The share of Sc replaced by Al is sought at which ScIr (CsCl type) has a volume per atom of 15.48 Å³ (tolerance 0.10 Å³). Runs are done with PET-OMAD-S in UPET 0.3.1. The search is confined to 0, 25, 50, 75 and 100 %, since runs are possible at these settings only.

At 100 %, the first calculation yields 13.35 Å³. With 75 %, the next run gives 14.03 Å³. This follows from the first run, which used the outermost setting and returned a value that was too low, so only one side of the range was left to search. A straight line through the two latest points meets the target near 22 %, so 25 % is chosen. Result: 15.43 Å³. This agrees with the target within tolerance, which ends the search.